The search ran over 8 crystals that contain silicon, looking for a band gap of 0.4 eV within 0.1 eV. Candidates were calculated one after another with LDA in CP2K 2026.2. Here is the mean nearest-neighbour distance for each candidate, as known from earlier calculations.

| candidate | structure | mean nearest-neighbour distance (Å) |
|---|---|---|
| SiSe2 | P6_3/mmc | 2.54 |
| Mg2TiSiO6 | R3 | 1.84 |
| SiGe5Sn3C9 | P31m | 1.96 |
| SiSn | Cm | 2.46 |
| Si3Ge | Cmcm | 2.34 |
| Si5Ge8Sn6C | Pm | 2.39 |
| Si7Sn | I-42m | 2.36 |
| SiGeSn | Cm | 2.43 |

Earlier work on crystals that contain silicon had shown that a larger mean nearest-neighbour distance mostly meant a smaller band gap, so we chose accordingly.

1. First up was Si5Ge8Sn6C. Its band gap was 0.0 eV.
2. It was too low, so we went for a crystal with a smaller mean nearest-neighbour distance. That was Si3Ge, at 2.34 Å, and it came out at 0.4 eV.

Si3Ge met the target with 0.4 eV, after two runs.